The search covers 12 crystals that contain oxygen. For each candidate, the unnamed code calculates the electronic permittivity with PBE. The target is 5.42, with a tolerance of 0.10. The following table lists the band gap of each candidate. These values come from earlier calculations.

```
candidate,structure,band gap (eV)
SiO2,I4_1/amd,5.8
TiSiO4,F-43m,4.0
Ba3MgNb2O9,P-3m1,2.8
ZrO2,Pca2_1,3.9
LiNO3,R-3c,3.1
GaAgO2,P6_3/mmc,0.6
CuScO2,P6_3/mmc,2.4
BaSnP2O8,C2/m,3.7
CaSb2O6,P-31m,2.7
SrSnB2O6,R-3,3.6
Na2CO3,C2/m,3.8
Li2PdO2,Immm,1.2
```

Among crystals that contain oxygen, a larger band gap mostly goes with a lower electronic permittivity. The search uses this to choose the next candidate.

The first calculation is for CaSb2O6. The electronic permittivity is 3.65.

This result is too low. The next candidate therefore has a smaller band gap. It is Li2PdO2, with a band gap of 1.2 eV. Its result is 5.37.

This crystal is the one that was looked for. The search ends here.